Which of the 10 crystals of space group Pmmm that contain silicon has a density of states near the Fermi level of 0.486 states/eV per atom, within 0.004 states/eV per atom? To answer this, candidates were calculated one after another with PBE in CP2K. Prior to these calculations, all structures were relaxed with PBEsol.

The mean atomic mass of every candidate is known in advance and is given in the following table.

```
candidate   mean atomic mass (u)
Ti2SiGe                    49.11
ZrNbSi2                    60.08
ZrTi2TaSi4                 60.03
HfTiSi2                    70.63
Hf2TiNbSi4                 76.26
ZrNbMo2Si4                 61.05
HfTaW2Si4                 104.93
HfTi2TaSi4                 70.94
ZrVSi2                     49.58
ZrTaSi2                    82.09
```

The selection relied on a trend seen in earlier results for crystals of space group Pmmm that contain silicon, in which a higher mean atomic mass usually accompanies a lower density of states near the Fermi level.

The initial candidate was Ti2SiGe, whose density of states near the Fermi level came out at 0.577 states/eV per atom. Since the value was too high, HfTiSi2 was calculated next, its mean atomic mass of 70.63 u being higher. The result was 0.484 states/eV per atom. This crystal thus satisfies the target of 0.486 states/eV per atom and concludes the search.